Tuning the basal-plane product of resistivity and mean free path of NbC (rock salt) by varying the biaxial strain in the (001) plane

At which biaxial strain in the (001) plane does the basal-plane product of resistivity and mean free path of NbC (rock salt) come to 6.933 ×10⁻¹⁶ Ω m², within 0.020 ×10⁻¹⁶ Ω m²? We answered this with PBEsol calculations in Quantum ESPRESSO. Only -1.6, -0.8, +0.8 and +1.6 % are available as settings for the runs.

The first run, at -0.8 %, gives 7.008 ×10⁻¹⁶ Ω m². Too high. The next run, at +0.8 %, shows which way to go: it gives 7.158 ×10⁻¹⁶ Ω m². A straight line through the last two runs reaches the target at about -1.60 %. The nearest available setting is -1.6 %, which gives 6.919 ×10⁻¹⁶ Ω m². This meets the target within the tolerance. The search required three runs.